Take BaCaTi2O6 (I-42m). Which share of Ti replaced by Hf gives it a lattice parameter c of 8.026 Å, to within 0.020 Å? We'll find out by running LDA in VASP. The choices are 0, 25, 50, 75 and 100 %. Those are the only settings we can run.

Start with 100 %. It comes out at 8.234 Å. Too high at the extreme setting. So we can drop that end and look only the other way. 75 % is next. The result is 8.144 Å. The straight line through the last two results reaches the target near 42 %. So next is 50 %, the closest we have. That gives 8.036 Å. That is close enough to 8.026 Å. The search is done after three runs.